The task is to find, among 10 crystals that contain gallium, one whose formation energy equals -1.215 eV/atom to within 0.020 eV/atom. Candidates are calculated one after another with PET-MAD-S 1.6+D3(BJ), using UPET 0.3.1.

The following table gives the mean nearest-neighbour distance for every candidate, taken from earlier calculations.

| candidate | mean nearest-neighbour distance (Å) |
|---|---|
| Al2GaBN4 (Cm) | 1.741 |
| YAl2Ga4InN8 (Pm) | 1.938 |
| GaRu2P (P2_1) | 2.313 |
| GaAlN2 (P3m1) | 1.904 |
| Al2Ga2AsP3 (Amm2) | 2.364 |
| AlGaIn2P4 (P3m1) | 2.421 |
| GaIn3Se3S (P3m1) | 2.571 |
| GaIn6As7 (R3m) | 2.586 |
| GaSe (P-6m2) | 2.448 |
| GaInAu2S4 (I-42m) | 2.369 |

The choice of candidates is guided by a trend seen in earlier results for crystals that contain gallium, in which a larger mean nearest-neighbour distance is mostly accompanied by a higher formation energy.

1. The search starts with Al2Ga2AsP3, which gives -0.585 eV/atom.
2. The last result lies above the target, which points to a crystal with a smaller mean nearest-neighbour distance. GaAlN2, at 1.904 Å, produces -1.204 eV/atom.

This crystal fulfils the requirement, and no further candidates need to be examined.